Selection of a crystal with a given shear modulus from crystals that contain strontium

It is to be determined which of 12 crystals that contain strontium reaches a shear modulus of 20.9 GPa, with a tolerance of 3.0 GPa. The calculations are run one candidate at a time in SevenNet 0.13.0, with SevenNet-0. The mean nearest-neighbour distance of each candidate, known from earlier calculations, is listed in the table below.

| candidate | structure | mean nearest-neighbour distance (Å) |
|---|---|---|
| Sr2Mn2ZnSn3 | I4mm | 2.8930 |
| BaSrCoNiO5 | Pmmm | 2.0579 |
| SrCaBi | I4/mmm | 3.2789 |
| BaSrHfSnO6 | P2/m | 2.2291 |
| Sr2ScNbO6 | P4/mmm | 2.1609 |
| Ba3SrIn4O10 | P1 | 2.2304 |
| Sr2CrHgS4 | P4/mmm | 2.5130 |
| SrLaBi | Imm2 | 3.3944 |
| BaSrPb2HF7 | Amm2 | 2.4880 |
| BaSrZr2O6 | Fm-3m | 2.2885 |
| Sr2TiBiO6 | P4/mmm | 2.1909 |
| SrCa4O5 | C2/m | 2.3937 |

Previous calculations on crystals that contain strontium mostly show a lower shear modulus for those with a larger mean nearest-neighbour distance. The search was guided accordingly.

1. First, Sr2Mn2ZnSn3 is tried, giving 15.0 GPa.
2. The value lies below the target, and a candidate with a smaller mean nearest-neighbour distance is taken: Sr2CrHgS4 (2.5130 Å), which gives 13.5 GPa.
3. The result for Sr2CrHgS4 moved away from the target, against the rule of thumb, so the mean nearest-neighbour distance is not all that counts. The search is continued. With the result below the target, SrCa4O5 is calculated next, as its mean nearest-neighbour distance of 2.3937 Å is smaller. This yields 64.1 GPa.
4. Following a straight line through the last two results, a mean nearest-neighbour distance of about 2.4956 Å should fit. BaSrPb2HF7, with 2.4880 Å, is the nearest remaining and gives 21.1 GPa.

Since the result lies within the tolerance of the target, the search among the crystals is ended here, after four runs.